The question was which of 10 crystals of three elements had a minimum direct gap of 2.73 eV, within 0.10 eV. The minimum direct gap was calculated for one candidate at a time with vdW-DF2 in SIESTA. The structures used here had previously been relaxed with PBE+D3(BJ). The search made use of the mean atomic mass, known for every candidate, as listed in the following table.

```
candidate,mean atomic mass (u)
SiSb2O5 (Imm2),44.0
Ga2TeSe (R3m),86.5
AlB7N8 (P-6m2),13.4
AlB7N8 (Imm2),13.4
Ga2SeS (P-6m2),62.6
W4TeS7 (Cm),90.6
In3Se2S (Cm),89.1
BiSbTe3 (C2/m),142.7
WMoO4 (P-6m2),57.3
MoSeS (Cm),69.0
```

Earlier results for crystals of three elements showed that those with a higher mean atomic mass mostly had a smaller minimum direct gap, and this guided the choice of candidates.

Starting with In3Se2S, the minimum direct gap was found to be 0.37 eV. This was too low, so a crystal with a lower mean atomic mass was tried next: AlB7N8 (P-6m2), with a mean atomic mass of 13.4 u. It gave 2.78 eV. This was the crystal that had been sought, and the search ended there.